At which share of Ge replaced by Si does AlMoGe (P3_212) reach a density of 7.163 g/cm³, within 0.070 g/cm³? We answer this with PET-OMat-S calculations in UPET 0.3.1. We can run at 0, 33.3, 66.7 and 100 % only.

A first run at 66.7 % returns 6.262 g/cm³. The value is below the target. With only one point, the direction is unclear, so we try 33.3 % and get 6.696 g/cm³. Not far enough yet. The next run, at 0 %, yields 7.119 g/cm³. That is close enough to the target of 7.163 g/cm³, and the search stops here.